## Screening of films with (11-20) faces for a specified ionisation energy

Which of 12 films with (11-20) faces comes to an ionisation energy of 6.635 eV, within 0.060 eV, was determined through successive r2SCAN+D4 calculations in the unnamed plane-wave code, one candidate per run. The crystal structures used in these calculations had previously been relaxed with r2SCAN. For each candidate, the band gap had already been calculated. These values are as follows.

```
candidate          crystal structure    film  band gap (eV)
MgZnSe2(11-20)                  P3m1  10.4 Å           2.86
ZnSe(11-20)                 wurtzite   6.1 Å           2.81
Al2In2P3N(11-20)                P3m1   5.8 Å           1.35
Zn2BeSe2S(11-20)                P3m1   7.6 Å           3.04
Cd3SeS2(11-20)                 P-3m1   7.7 Å           0.61
CaSb2O6(11-20)                 P-31m   5.3 Å           2.87
HgZnTe2(11-20)                   R3m   4.4 Å           1.92
MgS2(11-20)                     R-3m  15.9 Å           1.40
Be4CdSe2S3(11-20)                R3m   3.6 Å           3.63
GaInAs2(11-20)                   R3m  12.5 Å           1.07
GaInBiAs(11-20)                  R3m   8.8 Å           0.82
ZnHgTeSe(11-20)                 P3m1   4.3 Å           2.41
```

Earlier results for films with (11-20) faces show that those with a larger band gap mostly have a higher ionisation energy, and this trend guided the choice.

For GaInBiAs(11-20), the first crystal calculated, the ionisation energy is 4.631 eV. The result lies below the target, and the search moves to a larger band gap. For Be4CdSe2S3(11-20) (3.63 eV) the calculation yields 6.614 eV. Be4CdSe2S3(11-20) meets the target with 6.614 eV, after two runs.